**Pressure as a route to a target maximum zone-centre phonon frequency without LO shift in Te2C (Pa-3)**

At which pressure does the maximum zone-centre phonon frequency without LO shift of Te2C (Pa-3) reach 1112.95 cm⁻¹, within 0.80 cm⁻¹? Calculations with r2SCAN+D3(BJ) in the unnamed code answer this. The available settings are 0, 1.5, 3 and 6 GPa, and no others can be run.

The search starts at 0 GPa. The result is 1116.20 cm⁻¹.
The first run used a setting at one end of the range, and its result was too high. Only settings on one side of it remain. The next run uses 3 GPa and gives 1109.05 cm⁻¹.
A straight line through the last two points crosses the target at about 1.4 GPa. Of the available settings, 1.5 GPa is nearest. It gives 1112.54 cm⁻¹.
This is within the tolerance. The search is complete.